Strain along [001] under uniaxial stress as a means of setting the transverse strain of CuAg2Sn (Pmm2)

We seek the strain along [001] under uniaxial stress at which the transverse strain of CuAg2Sn (Pmm2) equals -0.17 % to within 0.04 %. The calculations use r2SCAN as implemented in VASP. Runs are limited to -1, -0.5, +0.5 and +1 %, and no intermediate settings are available.

A first calculation is made at -0.5 % and gives 0.19 %. Physically, a crystal that is stretched in one direction usually shrinks across it. As the value so far is too high, the next run was made with +1 %, which yields -0.39 %. A straight line through the last two runs reaches the target at about +0.43 %. The nearest available setting is +0.5 %, which gives -0.19 %. The result is within the tolerance of the target value, so no further runs are needed.

All runs mentioned in this section appear in the table that follows, arranged in the order of their execution.

| strain (%) | transverse strain (%) |
|---|---|
| -0.5 | 0.19 |
| 1 | -0.39 |
| 0.5 | -0.19 |